Search over pressure for a target band gap in Sr2HfTiO6 (P4/mmm)

The question for this part of the work was at what pressure the band gap of Sr2HfTiO6 (P4/mmm) comes to 3.043 eV, within 0.010 eV. We answered it with mBJ calculations in VASP 6.6.1. The structures used here were relaxed beforehand with r2SCAN. The set of settings we were able to run comprises 0, 3, 6 and 12 GPa and nothing else.

Our starting point was 0 GPa, where the calculation gave 2.836 eV. Since the first result was too low and had come from a setting at the edge of the range, every remaining candidate lay on a single side of it. The search moved to 3 GPa, and this run gave 2.893 eV. Following a straight line through the previous two results, we expected to meet the target at about 10.9 GPa. The closest available setting, 12 GPa, gave 3.045 eV. That is close enough to the target of 3.043 eV, and no further runs were needed.

To close this part of the report, the table below sets out each run in the order in which it was made.

| pressure (GPa) | band gap (eV) |
|---|---|
| 0 | 2.836 |
| 3 | 2.893 |
| 12 | 3.045 |